Which crystal has an effective electron mass of 0.28 mₑ, within 0.01 mₑ? There are 11 crystals that contain magnesium to choose from. We calculate the effective electron mass for one at a time, with r2SCAN in VASP. Start with what is known. Earlier calculations give the following minimum direct gaps for the candidates.

<table>
<tr><th>candidate</th><th>structure</th><th>minimum direct gap (eV)</th></tr>
<tr><td>Sr2MgTeO6</td><td>Fm-3m</td><td>3.39</td></tr>
<tr><td>MgO</td><td>P4_2/mnm</td><td>4.18</td></tr>
<tr><td>Mg5Hg2Te6Se</td><td>Imm2</td><td>1.65</td></tr>
<tr><td>Mg2Hg2Te3S</td><td>Pmm2</td><td>0.77</td></tr>
<tr><td>MgZn3O4</td><td>Pmc2_1</td><td>1.77</td></tr>
<tr><td>Mg2Zn5CdO8</td><td>Cm</td><td>1.33</td></tr>
<tr><td>Mg2SiO4</td><td>Pnma</td><td>5.67</td></tr>
<tr><td>Mg5Te4S</td><td>R3m</td><td>2.47</td></tr>
<tr><td>MgZn2BeTe4</td><td>P3m1</td><td>2.22</td></tr>
<tr><td>MgZnGa4O8</td><td>F-43m</td><td>3.65</td></tr>
<tr><td>Mg3Hg2O5</td><td>R-3m</td><td>0.95</td></tr>
</table>

What do earlier results tell us? For crystals that contain magnesium, the effective electron mass is mostly larger when the minimum direct gap is larger. We pick candidates with this in mind.

The first candidate is Mg5Hg2Te6Se. Its effective electron mass comes out as 0.17 mₑ. Too low. We move to a larger minimum direct gap and choose Sr2MgTeO6 (3.39 eV). This gives 0.39 mₑ. Fit a straight line to the last two results. The target then lies at a minimum direct gap of roughly 2.52 eV. So we take Mg5Te4S, whose minimum direct gap is 2.47 eV. It gives 0.28 mₑ. The search ends here, since this crystal is the one we looked for.